**Setting pressure to reach a chosen lattice parameter c in LiZnPS4 (I-4)**

The aim is to find the pressure at which LiZnPS4 (I-4) attains a lattice parameter c of 8.878 Å (tolerance 0.008 Å). Calculations with PET-MAD-S 1.6+D3(BJ) in UPET 0.3.1 are used to answer this. Results can be obtained at 0, 1.5, 3 and 4.5 GPa. Intermediate or additional settings are not available.

Starting at 0 GPa, the value obtained is 8.951 Å.

At this stage the result is too high. It is known that pressure usually shortens the lattice parameters. The search therefore moves to 3 GPa, where the value is 8.829 Å.

The straight line through the previous two results meets the target at about 1.8 GPa. Taking the nearest available setting, 1.5 GPa, the value obtained is 8.878 Å.

This meets the target within the tolerance. The search concludes after three runs.

The complete record of runs, in the order in which they were made, is as follows.

```
pressure (GPa),c (Å)
0,8.951
3,8.829
1.5,8.878
```